The search concerns which of 12 films with (0001) faces that contain silicon has an ionisation energy of 4.549 eV to within 0.100 eV. Candidates are evaluated one by one using PBE in Quantum ESPRESSO.

The following table lists the candidates together with their band gap, taken from earlier calculations.

```
candidate         crystal structure                    film  band gap (eV)
SiGe(0001)                     R-3m        12.9 Å, H-capped            1.0
SiO2(0001)                   P3_221                  14.7 Å            3.7
Si3N4(0001)                       –   7 Å, N at the surface            1.9
Si15P2N18(0001)                   –   7 Å, P at the surface            1.5
SiSn(0001)                    P-6m2        14.1 Å, H-capped            0.2
Si15Sb2N18(0001)                  –  7 Å, Sb at the surface            1.5
MgSiO3(0001)                    R-3                  13.7 Å            4.0
Si2SO3(0001)                      –   7 Å, S at the surface            2.8
Si2SeO3(0001)                     –  7 Å, Se at the surface            2.3
Mg2TiSiO6(0001)                   –  9 Å, Si at the surface            3.4
Si(0001)                   P6_3/mmc        12.6 Å, H-capped            0.8
Si15As2N18(0001)                  –  7 Å, As at the surface            1.2
```

Candidates are selected on the basis that, for films with (0001) faces that contain silicon, earlier results mostly link a larger band gap with a higher ionisation energy.

A value of 8.378 eV is obtained for SiO2(0001), the first candidate. The result lies above the target, and the next candidate is therefore SiSn(0001), whose band gap is smaller at 0.2 eV. A value of 4.431 eV is obtained. A larger band gap is sought next because the value is too low, and Si(0001), with a band gap of 0.8 eV, gives 4.575 eV. The target of 4.549 eV is thus met by this crystal, and no further candidates were examined.